Screening crystals of the WC type for a desired elastic constant C13

Calculations with PET-OMat-S in UPET 0.3.1 are used to find, among 9 crystals of the WC type, a crystal with an elastic constant C13 of 135 GPa, within 3 GPa. The candidates are treated one at a time. For each candidate, the formation energy has been determined in previous calculations, as summarised in the table below.

| candidate | formation energy (eV/atom) |
|---|---|
| MoP | −0.6758 |
| WP | −0.4159 |
| NiAg | 0.2829 |
| CoPt | −0.0332 |
| FePd | 0.0013 |
| CuRh | 0.0925 |
| VN | −1.2327 |
| NiPd | 0.0839 |
| NbCu | 0.2461 |

As earlier results for crystals of the WC type show, those with a higher formation energy mostly have a lower elastic constant C13, and this relationship informs the order in which candidates are examined.

For NiAg, the first crystal considered, the elastic constant C13 comes out as 76 GPa. The result is below the target, which points to a crystal with a lower formation energy. For MoP, with a formation energy of −0.6758 eV/atom, the value obtained is 146 GPa. Drawing a straight line through the two most recent results, the target corresponds to a formation energy of roughly −0.5251 eV/atom. Among the candidates left, WP, with −0.4159 eV/atom, lies closest, and its calculation gives 155 GPa. Against the expected tendency, WP takes the value further from the target. Evidently, the formation energy does not determine the outcome on its own. Since the result exceeds the target, the next candidate is chosen with a higher formation energy. This is CoPt, with a formation energy of −0.0332 eV/atom, and its calculation yields 137 GPa. With this result, the crystal sought has been found, the target of 135 GPa having been met after four runs.